The question addressed is which strain along [010] under uniaxial stress gives AlGa3As2P2 (Amm2) a volume per atom of 21.718 Å³ to within 0.030 Å³. The answer comes from a series of PET-OMat-S+D3(BJ) calculations in UPET 0.3.1. No runs can be made between the listed settings, which are -2.4, -1.2, 0, +1.2 and +2.4 %.

The initial run is made at 0 % and returns 21.488 Å³. The latest result is too low. The next setting is taken from the side indicated by the fact that stretching a crystal usually gives it more volume, so the search proceeds to +1.2 %, where the value is 21.617 Å³. The linear estimate from the last two runs is about +2.1 %. Taking the nearest available setting, +2.4 %, the calculation gives 21.737 Å³. The value is close enough to the target, and the workflow ends the search at this point.